Sought here is the biaxial strain in the (001) plane that gives Si2GeC (Cm) a strain normal to the plane of -0.566 % within 0.100 %. The values come from PET-OMat-S in UPET. At settings other than -1.5, -0.75, +0.75 and +1.5 %, no runs can be done.

The search begins at -0.75 %, with a result of 0.502 %.

The value so far is too high. Since a crystal that is stretched in a plane usually gets thinner across it, the next run moves to +0.75 %, which gives -0.558 %. The target of -0.566 % is met within the tolerance, and the search is complete after two runs.